This problem asks for the biaxial strain in the (0001) plane that brings the mean nearest-neighbour distance of Ti3Co3Si2Ge (P-6) to 2.4366 Å, within 0.0004 Å. Each run is a CHGNet 0.3.0 calculation in the chgnet package. Calculations can be carried out only at the following settings: -2, -1, 0, +1 and +2 %.

A first run is made at +2 %. It gives 2.4384 Å. It is known that stretching a crystal usually moves its atoms apart. As the value so far is too high, the next setting lies on the side this indicates, and the run at 0 % gives 2.4354 Å. Taking the last two runs and assuming a straight line, the target is expected near +0.8 %. The nearest possible setting is +1 %, and it gives 2.4363 Å. This result is acceptable within the tolerance, which ends the search.